Searching among crystals of four elements for a target effective hole mass

This part of the report searches 11 crystals of four elements for one with an effective hole mass of 0.888 mₑ, within 0.030 mₑ, and the effective hole mass of each candidate is calculated in turn with GLLB-SC in GPAW. The crystal structures used here had already been relaxed with PBE+D3(BJ) before these calculations were carried out.

For each of the candidates, the minimum direct gap had already been calculated previously, and the values are listed below.

```
candidate    structure  minimum direct gap (eV)
SrPbPI            Pmm2                     1.91
WMo3Se5S3         P3m1                     1.60
Ga2In6Se5S3       P3m1                     1.10
ZrHfSe2S2         P2/m                     1.29
WMoSe3S           P3m1                     1.81
Bi3SbTe4Se2         Pm                     0.40
PtSnSe2S2         P2/m                     0.90
CaMgPI             R3m                     4.03
Hf2TiSe3S3        P3m1                     0.73
W3MoSe4S4         P3m1                     1.29
HfSnSe2S2         P3m1                     2.02
```

The choice of candidates was guided by earlier results for crystals of four elements, which show that those with a larger minimum direct gap mostly have a larger effective hole mass as well.

I started with PtSnSe2S2, and its effective hole mass comes out as 0.325 mₑ. As this is too low, a crystal with a larger minimum direct gap was needed, so SrPbPI (minimum direct gap of 1.91 eV) came next and gave 1.020 mₑ. Drawing a straight line through the last two results, the target would be reached at a minimum direct gap of about 1.72 eV, so the nearest remaining candidate, WMoSe3S (1.81 eV), was calculated next and gives 0.874 mₑ. That is within the tolerance, which identifies this crystal as the one being searched for.